At which biaxial strain in the (010) plane does Ba3B2As4 (P2_12_12_1) reach a band gap of 1.74 eV, within 0.02 eV? We answer that by running HSE06@PBE calculations in GPAW. All structures had already been relaxed with PBEsol before these calculations. Keep in mind that the choices are -2, -1, 0, +1 and +2 %. We can't do a run at any other setting.

Starting at 0 %, we get 1.93 eV. That's too high, and from one run we can't tell which way to go, so we try +1 %. It gives 2.01 eV.

A linear estimate based on the last two runs says about −2.4 %. The nearest setting we have is −2 %, giving 1.74 eV. This is close enough to 1.74 eV, within the tolerance, so the search is done after three runs.

Putting all of those runs in one place, in order, gives the following table.

| strain (%) | band gap (eV) |
|---|---|
| 0 | 1.93 |
| 1 | 2.01 |
| −2 | 1.74 |